Target: an effective electron mass of 0.279 mₑ within 0.006 mₑ, among 10 crystals that contain tin. Each candidate was calculated individually with LDA using VASP 6.6.1. The calculations used crystal structures that had been relaxed with rVV10.

Values of the band gap from earlier calculations are collected below for all candidates.

| candidate | structure | band gap (eV) |
|---|---|---|
| Ge5Sn2PbTe2Se6 | Cm | 0.62 |
| Sn3Se2S4 | P-3m1 | 0.61 |
| Ge4SnTe4S | R3m | 0.58 |
| HfGe3Sn2O9 | P4mm | 1.52 |
| GeSnBi2Sb2S8 | R3m | 0.50 |
| GeSnO2 | Cmc2_1 | 1.42 |
| MgGeSn2O4 | Pm | 1.01 |
| SrSnO2 | Cmc2_1 | 0.89 |
| Sn4TeSeS2 | Pm | 0.50 |
| SnPbO2 | Cmc2_1 | 1.37 |

For crystals that contain tin, earlier results indicate that the effective electron mass tends to be larger when the band gap is larger. This was used to select the next candidate.

Starting with MgGeSn2O4, the effective electron mass comes out as 0.420 mₑ. The result is too high. The next candidate, GeSnBi2Sb2S8, has a smaller band gap (0.50 eV) and gives 0.251 mₑ. A straight line through the last two results puts the target at a band gap of about 0.58 eV. Of the remaining candidates, Ge4SnTe4S (0.58 eV) comes nearest and gives 0.263 mₑ. A straight line through the last two points reaches the target at a band gap of about 0.69 eV. Among the candidates not yet calculated, Ge5Sn2PbTe2Se6 (0.62 eV) is closest and yields 0.275 mₑ. This crystal meets the criterion, and the search stops here.